### Finding the biaxial strain in the (010) plane that gives TiSi (Cmmm) the wanted minimum optical phonon frequency

We look for the biaxial strain in the (010) plane that gives TiSi (Cmmm) a minimum optical phonon frequency of 139.76 cm⁻¹, within 2.00 cm⁻¹. Each run is a PBEsol calculation in Quantum ESPRESSO. The available settings are -1.6, -0.8, 0, +0.8 and +1.6 %. No other values can be used.

At +1.6 %, the first run gives 166.80 cm⁻¹. The first run used the setting at one end of the range, and its value is too high. Only settings on one side are left. The next run uses 0 %. It gives 149.76 cm⁻¹. A straight line through the last two runs reaches the target at about -0.94 %. The nearest available setting is -0.8 %. It gives 142.95 cm⁻¹. The result moved toward the target but did not reach it. So we go on to -1.6 % and get 134.90 cm⁻¹. The target 139.76 cm⁻¹ lies between the results for -1.6 % and -0.8 %. These two settings are neighbours. Neither result is within the tolerance. The closest is -0.8 %, with 142.95 cm⁻¹. A straight line between the two results reaches the target at about -1.12 %.